Mean nearest-neighbour distance of MgHgTe2 (I-42d) as a function of pressure

For MgHgTe2 (I-42d), the pressure is varied until the mean nearest-neighbour distance is within 0.003 Å of 2.747 Å. The runs use PBEsol in the unnamed code. No runs can be made at settings other than 0, 1, 2 and 3 GPa.

The first run, at 0 GPa, gives 2.795 Å. The value so far is too high. Since pressure usually brings the atoms closer together, the next setting is 1 GPa, which gives 2.771 Å. The linear estimate from the last two runs is about 2.0 GPa. The closest setting that can be run is 2 GPa, and it gives 2.749 Å. The result lies close enough to the target of 2.747 Å, so no further run is needed.